For CoPt3 (Cu3Au type), we search for the strain along [110] under uniaxial stress that gives a transverse strain of 0.51 %, with a tolerance of 0.05 %. The calculations use MEAM in LAMMPS 22 Jul 2025. You can pick from -1.5, -0.75, +0.75 and +1.5 %, and no other settings are possible for the runs.

The first setting is +0.75 %, which gives -0.27 %. The result so far is too low. Since a crystal that is stretched in one direction usually shrinks across it, the next run uses -1.5 %, which gives 0.54 %.

That falls within the tolerance, so the search is finished. For the record, interpolation between runs gives about -1.417 % for exactly 0.51 %.